This entry records a search among 12 crystals that contain aluminium for one with a minimum direct gap of 2.6 eV, within 0.1 eV. Candidates are calculated one after another with r2SCAN, using the unnamed code. The volume per atom of each candidate, known from earlier calculations, is listed below.

```
candidate,volume per atom (Å³)
AlGaInAs3 (P3m1),24.64
Al3Ga5N8 (P3m1),11.01
Y2AlN3 (Immm),12.74
Al5As2P2N (R3m),19.27
AlIn3As4 (P-43m),26.93
Al5Ga3Sb4As4 (Cm),26.56
Al3GaInP5 (R3m),21.48
AlGa5Sb6 (P3m1),28.93
ScAlGa2O6 (P1),10.78
AlGa2InAs4 (Amm2),24.17
ScAl3C3 (P6_3/mmc),11.58
Al4GaAs5 (I-4),22.86
```

For crystals that contain aluminium, previous results suggest that the minimum direct gap is mostly smaller when the volume per atom is larger, and the candidates are chosen with this in mind.

Starting with ScAlGa2O6, the result is 4.0 eV. As the result is too high, the search moves to a larger volume per atom, choosing Al5As2P2N (19.27 Å³). This gives 0.4 eV. The last two results, joined by a straight line, reach the target at a volume per atom of approximately 14.08 Å³. The next candidate is therefore Y2AlN3 (12.74 Å³), giving 1.6 eV. As the result is too low, the search moves to a smaller volume per atom, choosing Al3Ga5N8 (11.01 Å³). This gives 3.0 eV. A linear estimate from the last two results points to a volume per atom of roughly 11.50 Å³. The closest remaining candidate is ScAl3C3, at 11.58 Å³, which gives 1.7 eV. The search ended without a match. Going by the results so far and the rule that guided the search, the wanted crystal should have a volume per atom between 11.01 Å³ and 11.58 Å³, but none of the untried candidates falls within that range. The closest result was that of Al3Ga5N8, at 3.0 eV.